Calculations with SCAN in GPAW 26.7.0 are used to track down the strain along [100] under uniaxial stress at which the density of WSiGe (Cmcm) comes to 11.08 g/cm³, allowing a margin of 0.01 g/cm³. Runs are available at -1.6, -0.8, 0, +0.8 and +1.6 % and at no other settings.

To begin with, a run at 0 % gives 11.21 g/cm³. So far the result is too high. Physics offers a guide here: stretching a crystal usually lowers its density. Following that hint, the next run uses +0.8 % and yields 11.15 g/cm³.

Fitting a straight line to the last two points puts the target near +1.73 %. At +1.6 %, the nearest setting available, the result is 11.08 g/cm³. With that, the target of 11.08 g/cm³ is met within the tolerance, and three runs turned out to be enough.

For reference, all of these runs are collected here in the sequence in which they were made.

| strain (%) | density (g/cm³) |
|---|---|
| 0 | 11.21 |
| 0.8 | 11.15 |
| 1.6 | 11.08 |